Which of 14 crystals that contain titanium has an effective electron mass of 0.32 mₑ, within 0.06 mₑ? The effective electron mass is computed one candidate at a time with LDA in VASP. Each candidate's minimum direct gap, from earlier calculations:

```
candidate              minimum direct gap (eV)
BaTiV2O8 (I-4m2)                         1.480
SrTiSnPbO6 (I-4)                         2.897
ZrHf4TiSi2O16 (P-4m2)                    4.046
ZrTiCd2S2O4 (I4mm)                       0.785
CaTiO3 (Pnma)                            2.397
TiO2 (C2/m)                              2.985
TiZnTeO6 (Cm)                            2.020
BaTiO3 (P4mm)                            2.013
ZrTi2Pb3O9 (Cm)                          2.341
TiSnPb2O6 (I4/m)                         2.314
SrTi2PbO6 (P4/mmm)                       2.021
Ti2Bi2O7 (Fd-3m)                         2.607
ZrTiGe2O6 (P4mm)                         2.313
Ti3SnO8 (C2/m)                           1.633
```

Going by past results for crystals that contain titanium, those with a larger minimum direct gap mostly show a larger effective electron mass, and the candidate is chosen accordingly.

I started with SrTiSnPbO6. Its effective electron mass comes out as 0.62 mₑ. Since the value is too high, the next candidate is CaTiO3, whose minimum direct gap is smaller (2.397 eV). Result: 0.70 mₑ. CaTiO3 breaks the rule of thumb and moves away from the target. The minimum direct gap isn't everything. Since the value is too high, the next candidate is BaTiO3, whose minimum direct gap is smaller (2.013 eV). Result: 0.56 mₑ. A straight line through the last two results puts the target at a minimum direct gap of about 1.355 eV. Closest among those left is BaTiV2O8 (1.480 eV), which gives 1.09 mₑ. That went against the rule of thumb: BaTiV2O8 is further from the target, so more than the minimum direct gap matters. Since the value is too high, the next candidate is ZrTiCd2S2O4, whose minimum direct gap is smaller (0.785 eV). Result: 0.33 mₑ. This crystal fits, so the search stops.